The search covers 12 films that contain gallium and seeks an ionisation energy of 4.162 eV, within 0.050 eV. The ionisation energy of each candidate is calculated separately with PBE in SIESTA. Earlier calculations provide the mean nearest-neighbour distance for all candidates. These values are collected below.

| candidate | crystal structure | film | mean nearest-neighbour distance (Å) |
|---|---|---|---|
| Ga4SbAsP2(11-20) | – | 8 Å, As at the surface | 2.4386 |
| Ga2BiSb(110) | I-42d | 6.7 Å | 2.7338 |
| AlGaSbP(11-20) | P3m1 | 8.3 Å | 2.4512 |
| AlGaSbAs(11-20) | P3m1 | 6.3 Å | 2.5418 |
| AlGaO3(100) | C2/m | 5.9 Å | 1.8327 |
| Ga2SbP(11-20) | P3m1 | 8.3 Å | 2.4560 |
| AlGa2Sb2As(010) | Imm2 | 8.6 Å | 2.5974 |
| GaSb(110) | – | 13 Å, Sb at the surface | 2.6920 |
| GaN(10-10) | wurtzite | 11.2 Å | 1.9207 |
| GaInAsN(11-20) | P3m1 | 5.7 Å | 2.1193 |
| Ga2Te5(100) | I4/m | 11.8 Å | 2.7169 |
| Al2GaAs3(100) | I-4m2 | 4.0 Å | 2.4369 |

Within films that contain gallium, earlier results link a larger mean nearest-neighbour distance to a smaller value of ionisation energy in most cases. The candidates are chosen accordingly. The first candidate is AlGaSbP(11-20), with an ionisation energy of 4.925 eV. This result is too high, so the next candidate has a larger mean nearest-neighbour distance: Ga2BiSb(110), with 2.7338 Å. It gives 4.184 eV. With this result the search for a crystal matching 4.162 eV is complete.